The question for CaO (rock salt) is at which share of Ca replaced by Zn its Poisson's ratio reaches 0.29, within 0.01. We answer it with PBEsol calculations in Quantum ESPRESSO 7.5. The available settings are 0, 25, 75 and 100 %, and any answer must come from this list.

A first run at 100 % yields 0.34. The first run already used the setting at the end of the range, and its value came out too high. Only settings on one side remain, so the next run used 75 %, which gave 0.29. That meets the target of 0.29 within the tolerance, which ends the search after two runs.